## Solution: choosing among zinc vacancies by defect formation energy

The task is to find, among 10 zinc vacancies, a crystal whose defect formation energy is 4.568 eV to within 0.100 eV. The defect formation energy is computed with MACE-MPA-0 in MACE 0.3.16, one crystal after another.

The outward shift of the neighbours of every candidate is already known from previous calculations. The values are collected here:

| candidate | crystal structure | defect | mean outward shift of neighbours (Å) |
|---|---|---|---|
| Mg2Zn5O7 | R3m | Zn vacancy (site 3 of 5), cell of 41 atoms | 0.2 |
| ZnTe | I-4m2 | Zn vacancy, −1.2% biaxial strain in the (001) plane, cell of 31 atoms | -0.2 |
| CaMgZnO3 | P3m1 | Zn vacancy, cell of 23 atoms | 0.3 |
| MgZn2O3 | P31m | Zn vacancy (site 2 of 2), cell of 35 atoms | 0.2 |
| ZnCo2S4 | spinel | Zn vacancy, cell of 27 atoms | 0.0 |
| Zn3Ga2Se6 | R3 | Zn vacancy, cell of 43 atoms | -0.4 |
| Zn3AlInO6 | R3m | Zn vacancy (site 2 of 3), cell of 32 atoms | 0.2 |
| ScZnInO4 | R3m | Zn vacancy, cell of 27 atoms | 0.2 |
| MgZn3HgS5 | R3m | Zn vacancy (site 1 of 3), cell of 29 atoms | 0.0 |
| ZnCdSnO4 | Imma | Zn vacancy, cell of 27 atoms | 0.1 |

For zinc vacancies, earlier results suggest a simple rule: a larger outward shift of the neighbours usually means a higher defect formation energy. We let this rule steer the search.

We start with the Zn vacancy in ZnTe and obtain 1.656 eV.

As the value falls short of the target, the next candidate is chosen with a larger outward shift of the neighbours. This is the Zn vacancy in CaMgZnO3 (0.3 Å), which yields 4.630 eV.

That makes it the crystal we set out to find.